Our aim is an ionisation energy of 8.952 eV for MgCdCl4 (single layer), within 0.006 eV. The setting to vary is the strain along the line at right angles to a shortest lattice vector under uniaxial stress, and each run is an HSE06@PBE calculation in GPAW. Before these calculations, all structures had been relaxed with PBEsol. Runs can be done at -2, -1, 0, +1 and +2 %, but not at any setting in between or beyond.

A first calculation at 0 % yields 8.904 eV.

That is too low, and one run does not show which way to go, so a second run is made at -1 %. It gives 8.874 eV.

Drawing a straight line through the last two points puts the target near +1.6 %, so we run at +2 %, the closest setting available, and get 8.954 eV.

That meets the target of 8.952 eV. The search is complete after three runs.